## Finding the pressure that gives TaNbAl6 (C2/m) a wanted volume per atom

At what pressure does TaNbAl6 (C2/m) have a volume per atom of 14.79 Å³, to within 0.04 Å³? I find out with calculations in Quantum ESPRESSO, using PBEsol. I can only run calculations at the following settings: 0, 2, 4 and 8 GPa.

A first calculation at 0 GPa yields 15.61 Å³. So far the result is too high. It is known that pressure lowers the volume per atom. This points me to 2 GPa, and that run gives 15.39 Å³. Drawing a straight line through the two latest results, I expect the target at roughly 7.5 GPa. The nearest setting I can use is 8 GPa. It gives 14.80 Å³. This result lies close enough to 14.79 Å³, and the search ends after three runs.

The table below gathers every run from this entry, in the order I carried them out.

| pressure (GPa) | volume per atom (Å³) |
|---|---|
| 0 | 15.61 |
| 2 | 15.39 |
| 8 | 14.80 |